Selection of a crystal with a target mean nearest-neighbour distance from crystals of four elements

The question addressed here is which of 8 crystals of four elements has a mean nearest-neighbour distance of 1.99 Å, within 0.02 Å. The mean nearest-neighbour distance is calculated with SCAN+rVV10 in VASP 6.6.1, one candidate at a time.

The known mean atomic masses of the candidates are listed in the table below.

<table>
<tr><th>candidate</th><th>mean atomic mass (u)</th></tr>
<tr><td>Mg2GeSnAs4 (I-4)</td><td>67</td></tr>
<tr><td>AlGaTlP3 (P3m1)</td><td>66</td></tr>
<tr><td>Y2CN2O2 (P-3m1)</td><td>36</td></tr>
<tr><td>In2Bi2Te5S (Pm)</td><td>132</td></tr>
<tr><td>MgGaInS4 (R3m)</td><td>48</td></tr>
<tr><td>Li2CuPS4 (I-4)</td><td>30</td></tr>
<tr><td>MgGaInSe4 (R3m)</td><td>75</td></tr>
<tr><td>MgGaInO4 (R3m)</td><td>39</td></tr>
</table>

Among crystals of four elements, a higher mean atomic mass has mostly gone with a larger mean nearest-neighbour distance in earlier results, and the search makes use of this. A first calculation for Y2CN2O2 yields 1.79 Å. Since the value is too low, a candidate with a higher mean atomic mass follows, namely MgGaInS4 with 48 u. The calculation gives 2.43 Å. A straight line through the last two results puts the target at a mean atomic mass of about 40 u. MgGaInO4 comes nearest among those left, at 39 u. It gives 1.98 Å. This crystal is the one looked for, and no further candidates need to be examined.